Which of 9 films that contain magnesium has a band gap of 0.433 eV, within 0.070 eV? We calculate the band gap for one candidate at a time with PBEsol in VASP.

Earlier calculations give the mean nearest-neighbour distance for every candidate. These values are collected in the following table.

| candidate | crystal structure | film | mean nearest-neighbour distance (Å) |
|---|---|---|---|
| Mg2ZnO3(001) | C2/m | 5.7 Å | 1.98 |
| MgZnAl2Pt4(001) | – | 10 Å, Zn at the surface | 2.55 |
| MgAlSi2Sn(11-20) | – | 8 Å, Sn at the surface | 2.60 |
| Mg4Ni3(110) | C2/m | 11.4 Å | 2.47 |
| LiMgN(001) | Pnma | 12.5 Å | 2.03 |
| MgZnO2(10-10) | R-3m | 4.3 Å | 1.89 |
| MgCd3Se2S2(010) | Cm | 10.5 Å | 2.49 |
| MgSc6Zn2Al3(110) | – | 7 Å, Zn at the surface | 2.89 |
| MgCd4Se4S(100) | Imm2 | 8.5 Å | 2.54 |

For films that contain magnesium, earlier results link a larger mean nearest-neighbour distance to a smaller band gap in most cases. The choice of candidates follows this rule.

Starting with MgAlSi2Sn(11-20), we get 0.000 eV.

The result falls short of the target. We pick a crystal with a smaller mean nearest-neighbour distance, Mg4Ni3(110) at 2.47 Å, and obtain 0.000 eV.

We need a higher value and therefore a smaller mean nearest-neighbour distance. The next candidate, LiMgN(001) (2.03 Å), yields 0.454 eV.

This crystal meets the target of 0.433 eV, and the search stops here.